The task is to find the thickness of a film with (0001) faces at which Ti (hcp) has a density of states near the Fermi level of 2.0 states/eV per atom, to within 0.1 states/eV per atom. The density of states near the Fermi level is calculated with PBEsol in SIESTA 5.4.2. The geometry of each crystal was taken from a previous relaxation with PBE. Calculations can only be carried out at the following settings: 4.6, 9.3, 13.9 and 18.6 Å.

A first run is made at 9.3 Å, and it gives 1.7 states/eV per atom. Since the result is too low and one point alone does not give a direction, a second run follows at 13.9 Å. The result is 1.5 states/eV per atom. The direction was wrong, so we go to the other side and run at 4.6 Å. The result is 2.0 states/eV per atom. No more runs are needed, since this result is within the tolerance of the target.